### Crystals that contain tin screened for a target Debye temperature

Calculations with PET-OMat-S (UPET) were run on one candidate after the other to find which of 10 crystals that contain tin has a Debye temperature of 191.5 K, with a tolerance of 6.0 K.

For reference, the table below lists the mean nearest-neighbour distance of all candidates, taken from earlier calculations.

```
candidate,structure,mean nearest-neighbour distance (Å)
NiCu5Sn2,Pm,2.60
Si4GeSn5,Imm2,2.57
HfGeSn2N4,Cm,2.00
Mn2CoCuGeSn,P-6m2,2.48
CsSnBrCl2,P4/mmm,3.08
Cu2SnBi,P-6m2,2.64
Sn7TeSe6,C2/m,3.03
KLaSn2S6,P4/mmm,2.72
SnPb3Se4,Cmmm,3.07
Si11Sn,C222,2.49
```

Since, for crystals that contain tin, a larger mean nearest-neighbour distance has mostly been found together with a lower Debye temperature, this trend served as a guide for the choice.

Calculation starts with Si11Sn, which gives 376.0 K. As the value is above the target, CsSnBrCl2 is chosen next for its larger mean nearest-neighbour distance of 3.08 Å, and it gives 157.9 K. A straight line through the last two results puts the target at a mean nearest-neighbour distance of about 2.99 Å. Of the remaining candidates, Sn7TeSe6 comes nearest (3.03 Å) and gives 205.9 K. Too high. A crystal with a larger mean nearest-neighbour distance is chosen, SnPb3Se4 (3.07 Å), and gives 187.5 K. The search thus ends with this crystal, which meets the target within the tolerance.